### Selecting from films with (110) faces by ionisation energy

The task is to find, among 15 films with (110) faces, a crystal whose ionisation energy is 9.2 eV, with a tolerance of 0.2 eV. Each candidate is calculated in turn using LDA in SIESTA 5.4.2. The crystal structures had been relaxed beforehand with another method, PBEsol.

The following table shows the band gap of the candidates, as found in earlier calculations.

```
candidate     crystal structure                     film  band gap (eV)
HfSiO4(110)            I4_1/amd                    7.0 Å          4.148
ScInN2(110)              P4/mmm                    9.1 Å          0.147
C(110)                  diamond          6.3 Å, H-capped          3.050
InSb(110)           zinc blende                   13.8 Å          0.505
BeTe(110)           zinc blende                   11.9 Å          1.720
MgV2O6(110)                C2/m                   13.0 Å          2.146
SiO2(110)                C222_1                   13.1 Å          1.475
InP(110)            zinc blende                    8.4 Å          1.267
MgF2(110)                rutile                   13.1 Å          5.709
AgI(110)              rock salt                    8.5 Å          1.059
Mg3ClF5(110)                  –  10 Å, Cl at the surface          2.470
GaSb(110)           zinc blende                    8.6 Å          0.542
ZnGeP2(110)               I-42d                    7.7 Å          0.577
SiGeO4(110)              C222_1                   15.0 Å          4.123
TaNO(110)                  C2/m                   11.1 Å          2.053
```

The choice is guided by earlier results for films with (110) faces, in which those with a larger band gap mostly have a higher ionisation energy as well.

We start with HfSiO4(110). Its ionisation energy is 8.1 eV. As the result lies below the target, the next choice is MgF2(110), with a larger band gap of 5.709 eV. It gives 9.1 eV. The result fits the target, so this is the crystal in question. In all, two runs were made.